The problem is to find the share of As replaced by Sb at which the Debye temperature of AlGaInAs3 (Pm) reaches 267.7 K, within 3.0 K. Calculations with PET-OMat-S+D3(BJ) in UPET 0.3.1 are used to answer it. Calculations are available only at the following settings: 0, 33.3, 66.7, 83.3 and 100 %.

The first run, at 0 %, gives 293.1 K. The first run was made at the extreme setting, and the value obtained is too high. Only settings on one side remain, so 66.7 % is taken next. It gives 245.5 K. A linear estimate from the last two results places the target near 36 %. We therefore run at 33.3 %, the nearest setting available, and obtain 268.5 K. This value is close enough to 267.7 K, and the search is complete after three runs.

The table that follows records each of the preceding runs, listed in the order in which they were carried out.

\begin{tabular}{lr}
\hline
share replaced (\%) & elastic Debye temperature (K) \\
\hline
0 & 293.1 \\
66.7 & 245.5 \\
33.3 & 268.5 \\
\hline
\end{tabular}